Which of 15 crystals of four elements has a minimum direct gap of 0.97 eV, within 0.10 eV? I calculate the minimum direct gap candidate by candidate with HSE06@PBE in GPAW 26.7.0. All structures used here had first been relaxed with PBE+D3(BJ). The mean atomic mass is already known for each candidate:

| candidate | structure | mean atomic mass (u) |
|---|---|---|
| LiInI2Br2 | P2/m | 89 |
| HfSn3Se4S4 | Pm | 82 |
| K4PbCS | R3m | 58 |
| GeSn2Se4S2 | Cm | 77 |
| Mo4TeSe6S | Pm | 85 |
| ZrHfBr4Cl4 | P2 | 73 |
| AgSbH4O4 | P2/m | 30 |
| Zn3Bi2S2Cl8 | C2/m | 64 |
| ZnCdSn2O4 | P4mm | 60 |
| Cd3Bi2S2Cl8 | C2/m | 74 |
| In6Te2Se3S | Cm | 101 |
| Ga3In5Se6S2 | P3m1 | 83 |
| AlGa4In3Te8 | P3m1 | 104 |
| MoSnTeO8 | P3m1 | 43 |
| ZrHfSe2S2 | Cm | 82 |

Earlier results for crystals of four elements show that those with a higher mean atomic mass mostly have a smaller minimum direct gap. I use this to guide the choice of the next candidate.

For the first candidate, K4PbCS, the result is 1.78 eV. Too high. The next candidate has a higher mean atomic mass: ZrHfBr4Cl4 (73 u). The result is 4.37 eV. The result for ZrHfBr4Cl4 moved away from the target, against the rule of thumb. The mean atomic mass is clearly not all that counts. I continue the search. Since the result exceeds the target, I choose AlGa4In3Te8, with a higher mean atomic mass of 104 u. It yields 0.96 eV. With this crystal the target is met, and I end the search after three runs.